This search covers 9 crystals that contain sulfur. The target minimum direct gap is 2.08 eV, within 0.06 eV. Candidates are calculated one after the other with r2SCAN+D3(BJ) in GPAW 26.7.0. The crystal structures were relaxed beforehand with PBE+D3(BJ), a different method.

Each candidate's mean atomic mass is already available:

```
candidate          mean atomic mass (u)
Ga2In6Se5S3 (Pm)                     82
Al8Se7S (P3m1)                       50
In8Se7S (P3m1)                       94
Ga2In2SeS3 (P3m1)                    68
In2S3 (R-3m)                         65
As2S3 (P-1)                          49
Sb2Te2S (R3m)                       106
Bi2S3 (R-3m)                        103
Sb2S3 (R-3m)                         68
```

Among crystals that contain sulfur, a higher mean atomic mass mostly goes with a smaller minimum direct gap, according to earlier results. We use this to choose the next candidate.

The first candidate, Bi2S3, gives 0.80 eV. The result is too low. Next is a crystal with a lower mean atomic mass: Ga2In2SeS3, with 68 u. It gives 1.27 eV. Too low. So the next candidate has a lower mean atomic mass. This is As2S3, at 49 u. Result: 2.04 eV. This crystal is the one sought. The search ends.